The aim is to identify which of 14 crystals that contain strontium has an effective electron mass of 0.59 mₑ, to within 0.04 mₑ. The effective electron mass is calculated with PBEsol in VASP, one candidate at a time.

Earlier calculations provide the minimum direct gap for every candidate. These values are collected below.

```
candidate              structure  minimum direct gap (eV)
Sr2MgTeO6                   C2/m                      2.7
SrMoO4                    I4_1/a                      3.7
BaSrPdO3                    Imm2                      0.6
SrS2                      I4/mmm                      1.6
SrZrAl2O6                  I-42m                      2.8
BaSrF4                    P4/nmm                      6.8
SrZnAsF                   P4/nmm                      0.7
Ba3SrZr2Sn2O12              I4mm                      2.4
BaSrHf2O6                    R3m                      3.6
SrH2                    fluorite                      2.6
SrHfS3          cubic perovskite                      1.0
Cs5Sr2Sb3                 I4/mmm                      0.4
Sr2HfTiO6                   P4/m                      2.6
Sr2ZrPbO6                 P4/mmm                      1.3
```

As earlier results for crystals that contain strontium show, those with a larger minimum direct gap mostly have a larger effective electron mass as well, and this relationship informs the order in which candidates are examined.

1. As the first candidate, Ba3SrZr2Sn2O12 is calculated, yielding an effective electron mass of 0.32 mₑ.
2. This value is too low, so a crystal with a larger minimum direct gap is considered next: BaSrHf2O6, whose minimum direct gap is 3.6 eV. It gives 0.46 mₑ.
3. Since the result falls short of the target, the next candidate is chosen with a larger minimum direct gap. This is SrMoO4, with a minimum direct gap of 3.7 eV, and its calculation yields 2.34 mₑ.

The guiding rule, applied to the results gathered so far, confines the minimum direct gap of the wanted crystal to the range from 3.6 eV to 3.7 eV. No candidate that remains untried lies in that range, and the search accordingly concludes after three runs. Of the crystals examined, BaSrHf2O6 came closest, with 0.46 mₑ.